For Co7Pt (Fm-3m), the task is to tune the biaxial strain in the (001) plane until the density is 10.95 g/cm³ to within 0.01 g/cm³. The calculations were done with EAM in LAMMPS. Runs are limited to 0, +1, +2 and +3 %, and no other settings are available.

At +2 %, the first calculation comes out at 10.92 g/cm³. As the value is too low and stretching a crystal usually lowers its density, the search shifts to +1 %. That run gave 10.96 g/cm³. That meets the target: +1 % gives 10.96 g/cm³, against 10.95 g/cm³, after two runs.